**Tuning the density of Ga2SbAs (Pmc2_1) by strain along [100] under uniaxial stress**

The aim is to find the strain along [100] under uniaxial stress that gives Ga2SbAs (Pmc2_1) a density of 5.268 g/cm³, to within 0.006 g/cm³. Runs with PBE in VASP settle the question. Runs are available only at the following settings: -2, -1, 0, +1 and +2 %.

At 0 %, the starting point, the result is 5.210 g/cm³. The value so far is too low. Since stretching a crystal usually lowers its density, the next setting to try is -1 %, and it gives 5.240 g/cm³. A linear estimate from the last two runs points to about -1.9 %. The run is made at -2 %, the nearest available setting, and yields 5.272 g/cm³. The result lies within the tolerance, and the search is finished.